For SiC (P6_3mc), we searched for the biaxial strain in the (0001) plane that brings the maximum zone-centre phonon frequency without LO shift to 904.91 cm⁻¹, allowing a deviation of 2.00 cm⁻¹, using PBEsol as implemented in VASP 6.6.1. Runs are available at 0, +1.5, +3 and +4.5 % and at no other settings.

Beginning at +1.5 %, we find 891.55 cm⁻¹.

The value lies below the target. With only one point we cannot tell the direction, so we tried +4.5 % next and obtained 868.93 cm⁻¹.

From a straight line through the last pair of results, the target should be reached near -0.3 %. The nearest setting available to us is 0 %, and it yields 905.57 cm⁻¹.

This meets the target of 904.91 cm⁻¹ within the tolerance, which concludes the search.